Calculations with r2SCAN in VASP 6.6.1 were used to find at which share of In replaced by Ga the bulk modulus of InN (wurtzite) came to 175.9 GPa, within 3.0 GPa. The settings open to the runs were limited to 0, 25, 50, 75 and 100 %.

At 0 %, the first result was 139.6 GPa. Because the first run had already used an extreme setting and its value was too low, the search could only move in one direction. The next run used 25 %, which gave 149.0 GPa. From the last two runs, a linear estimate placed the target near 97 %. The closest setting that could be used was 100 %, where the value was 194.0 GPa. A straight line through the last two runs reached the target at about 70 %. The nearest available setting was 75 %, which gave 177.4 GPa. This met the target within the tolerance. In all, four runs were made.